I looked for the pressure that gives TaVMoO8 (Cm) an effective electron mass of 1.175 mₑ, allowing 0.005 mₑ either way. The calculations use r2SCAN in VASP 6.6.1. The available runs cover 0, 2.5, 5, 7.5 and 10 GPa and nothing in between.

I start at 7.5 GPa and get 1.138 mₑ. The result lies below the target. I do not yet know which way to go, so I try 2.5 GPa, which gives 1.187 mₑ. The runs at 2.5 GPa and 7.5 GPa bracket the target. Next is 5 GPa, between the two: 1.161 mₑ. This search has no successful setting. Between the neighbouring settings 2.5 GPa and 5 GPa the result passes the target of 1.175 mₑ, but neither run lands within the tolerance. I record 2.5 GPa, at 1.187 mₑ, as the closest. A straight line between the two results crosses the target at about 3.7 GPa.